**Finding the biaxial strain in the (0001) plane that gives Hg2SeS (P3m1) a chosen density**

The aim is to find the biaxial strain in the (0001) plane at which Hg2SeS (P3m1) has a density of 7.58 g/cm³, within 0.02 g/cm³. Method: PET-OMat-S in UPET. The available settings are -3.6, -2.4, -1.2 and 0 %, and no others can be run.

Starting at 0 % gives 7.36 g/cm³. −2.4 % comes next, because stretching a crystal usually lowers its density and the value so far is too low. It gives 7.58 g/cm³. Close enough to the target. Search finished after two runs.